# Which of the crystals that contain bromine has the effective electron mass we want

Among 8 crystals that contain bromine, I searched for one with an effective electron mass of 0.17 mₑ, within 0.01 mₑ. The calculations used LDA in CP2K 2026.2, one candidate per run. Before these calculations, the structures were relaxed with PBEsol. From earlier calculations we have the band gap for each candidate:

```
candidate                band gap (eV)
CdHBrO (P6_3mc)                  1.371
Cs2Sn2Br3Cl3 (P4mm)              0.737
CaH12Br2O6 (P321)                4.347
Cu2BrCl (Pmc2_1)                 0.406
K2BrClO6 (R3m)                   4.198
Zn4Cd2Hg2P4BrCl3 (Fmm2)          1.181
Zn2CdHgP2BrCl (Cm)               1.195
Zn4Cd2Hg2P4Br3Cl (Fmm2)          1.175
```

Earlier results tell us something about crystals that contain bromine. When the band gap is larger, the effective electron mass is mostly larger too. I relied on that.

The search began with CaH12Br2O6. That gives 0.39 mₑ. Too high, so I picked CdHBrO, whose band gap is smaller at 1.371 eV. Its result is 0.23 mₑ. That is too high. So the next candidate has a smaller band gap: Zn4Cd2Hg2P4Br3Cl, at 1.175 eV. It gives 0.15 mₑ. That is too low. So the next candidate has a larger band gap: Zn2CdHgP2BrCl, at 1.195 eV. It gives 0.16 mₑ. So this is the crystal that meets 0.17 mₑ.